This entry records a search among 9 crystals that contain sulfur for a band gap of 2.103 eV, within 0.080 eV. I run HSE06@PBE in GPAW for one candidate at a time. The geometries come from an earlier relaxation with PBE. Below are the candidates with their known mean atomic mass.

| candidate | mean atomic mass (u) |
|---|---|
| CdHgTeS (P2) | 118 |
| Zn2CdS3 (P3m1) | 57 |
| Na2SO4 (Fddd) | 20 |
| Ag2P2Te3S3 (Cm) | 76 |
| Pb6Te3Se2S (C2) | 151 |
| Mg2Zn2TeSe2S (P-42_1m) | 62 |
| MgZn3SeS3 (Amm2) | 49 |
| In2HgS4 (spinel) | 80 |
| TlPt2S3 (P-3m1) | 115 |

Earlier results for crystals that contain sulfur show that those with a higher mean atomic mass mostly have a smaller band gap. I use this to guide the choice.

1. Starting with In2HgS4, I obtain a band gap of 1.236 eV.
2. To bring the value up I go to a lower mean atomic mass: Mg2Zn2TeSe2S at 62 u gives 2.606 eV.
3. Going by a straight line through the last two results, the target lies near a mean atomic mass of 69 u. The closest remaining candidate is Ag2P2Te3S3, at 76 u, which gives 1.471 eV.

I made three runs in total and stop here. The mean atomic mass of the wanted crystal should lie between 62 u and 76 u, according to the results and the guiding rule, yet no candidate left to try falls between those values. The closest I came was 2.606 eV, for Mg2Zn2TeSe2S.